How to screen crystals of four elements for a target formation energy

Here we look for a crystal with a formation energy of -2.00 eV/atom, within 0.10 eV/atom, among 14 crystals of four elements. One candidate at a time is calculated with PBEsol using the unnamed plane-wave code.

Since the mean nearest-neighbour distance of each candidate was calculated earlier, we can list it right away:

```json
[
  {"candidate": "HfW2SnS8", "structure": "C2/m", "mean nearest-neighbour distance (Å)": 2.430},
  {"candidate": "Al3InB2P6", "structure": "Cm", "mean nearest-neighbour distance (Å)": 2.157},
  {"candidate": "Ba6SiGeO2", "structure": "P4/mmm", "mean nearest-neighbour distance (Å)": 2.866},
  {"candidate": "Cs2LiLaBr6", "structure": "Fm-3m", "mean nearest-neighbour distance (Å)": 2.961},
  {"candidate": "Li2Ga2SeS3", "structure": "C2", "mean nearest-neighbour distance (Å)": 2.328},
  {"candidate": "AlGa2In3Sb6", "structure": "P3m1", "mean nearest-neighbour distance (Å)": 2.706},
  {"candidate": "TaNbAg2O6", "structure": "R3", "mean nearest-neighbour distance (Å)": 2.017},
  {"candidate": "MnFe2Ni5Pt4", "structure": "Pmmm", "mean nearest-neighbour distance (Å)": 2.551},
  {"candidate": "BaSrMn2O6", "structure": "Fm-3m", "mean nearest-neighbour distance (Å)": 2.076},
  {"candidate": "Na2Al3AgO6", "structure": "C2/c", "mean nearest-neighbour distance (Å)": 2.039},
  {"candidate": "ZrHf2TiN4", "structure": "C2/m", "mean nearest-neighbour distance (Å)": 2.199},
  {"candidate": "LaY3Al4O12", "structure": "Im-3m", "mean nearest-neighbour distance (Å)": 2.001},
  {"candidate": "Co2CuAg2Ir7", "structure": "Pm", "mean nearest-neighbour distance (Å)": 2.587},
  {"candidate": "Sr2ScNbO6", "structure": "Fm-3m", "mean nearest-neighbour distance (Å)": 2.156}
]
```

Among crystals of four elements, those with a larger mean nearest-neighbour distance have mostly shown a higher formation energy in earlier results. That rule guides the choice here.

First on the list is LaY3Al4O12, which gives a formation energy of -3.32 eV/atom. That falls short, so the next candidate is Li2Ga2SeS3, with a larger mean nearest-neighbour distance of 2.328 Å. Its result is -1.01 eV/atom. Using a straight line through the two latest results, the estimate is a mean nearest-neighbour distance of about 2.188 Å. Of the candidates left, ZrHf2TiN4 (2.199 Å) is closest, and its result is -1.88 eV/atom. From the last two results, a linear estimate points to a mean nearest-neighbour distance of roughly 2.181 Å. We try Al3InB2P6, whose mean nearest-neighbour distance of 2.157 Å is nearest, and obtain -0.27 eV/atom. This time the rule of thumb did not hold: Al3InB2P6 took us further from the target. Clearly the mean nearest-neighbour distance is not the only factor, so we go on. Because the result is too high, we choose TaNbAg2O6, whose mean nearest-neighbour distance of 2.017 Å is smaller. Its result is -1.95 eV/atom. Here we have found the crystal we wanted, after five runs.